Among 15 single layers that contain carbon, one with a work function of 3.45 eV, within 0.06 eV, was sought. The work function was calculated for one candidate at a time with GPAW 26.7.0 at the PBEsol level.

For each candidate, the mean nearest-neighbour distance was determined in earlier calculations. These values are listed in the following table.

```
candidate  mean nearest-neighbour distance (Å)
P2TeC2                                   1.983
As2TeC2                                  2.073
TaNbCS2                                  2.318
Y2C2IBr                                  2.201
AuC12                                    1.566
La2C2IBr                                 2.314
AsPTeC2                                  1.987
WSeC                                     2.014
YCBr                                     2.166
AgC12                                    1.563
Ta2CS2                                   2.320
LiC12                                    1.501
CdC12                                    1.611
Nb2CO2                                   2.099
YCI                                      2.238
```

Since, for single layers that contain carbon, a larger mean nearest-neighbour distance has mostly been accompanied by a larger work function in earlier results, candidates are chosen with this in view.

CdC12 was calculated first, yielding a work function of 4.32 eV. Since the last result was too high, a candidate with a smaller mean nearest-neighbour distance was taken. For LiC12 (1.501 Å), 3.41 eV was obtained. This crystal meets the tolerance and is recorded as the result of the search, which required two runs.